**Selection by surface energy from films with (10-10) faces**

The search covers 12 films with (10-10) faces. Surface energy is calculated successively with PET-OMat-S in UPET 0.3.1 until a value within 0.1 J/m² of 2.4 J/m² is found. Table: mean nearest-neighbour distance per candidate, from earlier calculations.

```
candidate       crystal structure    film  mean nearest-neighbour distance (Å)
ScInN2(10-10)                R-3m   5.6 Å                                 2.10
Al(10-10)                     hcp   4.9 Å                                 2.78
FeAuTe2(10-10)              P-3m1   3.6 Å                                 2.69
Al3Pt2(10-10)               P-3m1   7.3 Å                                 2.49
Cu5Pt(10-10)                P-3m1   4.5 Å                                 2.47
MnTe(10-10)             NiAs type  11.0 Å                                 2.80
ZrTi2N3(10-10)              P-3m1  10.7 Å                                 2.06
LiC6(10-10)                P6/mmm   7.5 Å                                 1.50
CoNi(10-10)                  R-3m   4.2 Å                                 2.36
Ti(10-10)                     hcp  12.7 Å                                 2.86
LiNbS2(10-10)            P6_3/mmc  11.5 Å                                 2.48
NiPd5(10-10)                P-3m1   9.6 Å                                 2.63
```

The choice of the next candidate follows a trend seen in earlier results for films with (10-10) faces: a larger mean nearest-neighbour distance mostly comes with a lower surface energy.

The search starts with LiNbS2(10-10), which gives 1.3 J/m². Below target. A candidate with a smaller mean nearest-neighbour distance is taken: ScInN2(10-10), mean nearest-neighbour distance = 2.10 Å, giving 2.2 J/m². Linear estimate from the last two results: mean nearest-neighbour distance ≈ 2.02 Å. Nearest remaining candidate: ZrTi2N3(10-10) (2.06 Å), result 2.4 J/m². This is the crystal being searched for, and the search ends.